The question here is at which biaxial strain in the (100) plane the mean nearest-neighbour distance of Mo2S3 (P2_1/m) reaches 2.3895 Å, within 0.0004 Å. We'll answer it with PET-OMat-S calculations in UPET 0.3.1. We can only run it at -2.4, -1.2, 0, +1.2 and +2.4 %, so those are the settings to pick from.

The first run, at 0 %, gives 2.3917 Å.

We know that stretching a crystal usually moves its atoms apart. With the current value too high, the sensible next step is -2.4 %, and that gives 2.3831 Å.

Somewhere between -2.4 % and 0 % is where we want to be. At -1.2 %, which lies in that range, we get 2.3893 Å.

This is close enough to 2.3895 Å, within the tolerance, so the search is done after three runs.